The aim here is to find the thickness of a hydrogen-capped film with (110) faces at which SiGe (zinc blende) attains a minimum direct gap of 1.49 eV, to within 0.07 eV. The answer comes from calculations with rSCAN, run in GPAW 26.7.0. The atomic positions and cell shapes come from a prior relaxation at the PBEsol level. Within this study, a crystal can be computed at 3.9, 7.8, 11.7 and 15.7 Å only.

The first run, at 11.7 Å, gives 1.20 eV. The value falls short of the target. Since one point alone gives no direction, a further run follows at 15.7 Å, yielding 1.09 eV. That moved away from the target. The search therefore turns to the opposite side, at 3.9 Å, which yields 2.43 eV. With the target enclosed by the runs at 3.9 Å and 11.7 Å, the search continues at 7.8 Å and obtains 1.47 eV. That is close enough to the target of 1.49 eV, so the search stops after four runs.